# Target lattice parameter c of Ti2AlC (P6_3/mmc): scan over pressure

The task was to find the pressure at which the lattice parameter c of Ti2AlC (P6_3/mmc) reached 13.10 Å, within 0.02 Å. This was answered with calculations using LDA in CP2K. The available settings were 0, 5, 10 and 15 GPa, and no runs were made at other values.

The search began with a run at 0 GPa and a result of 13.48 Å. So far the value had been too high. It is established that pressure usually shortens the lattice parameters, so 5 GPa was chosen for the next run, and it gave 13.33 Å. A straight line through the last two runs reached the target at about 12.7 GPa. The nearest available setting was 15 GPa, which gave 13.09 Å. With this result inside the tolerance, the search was complete after three runs.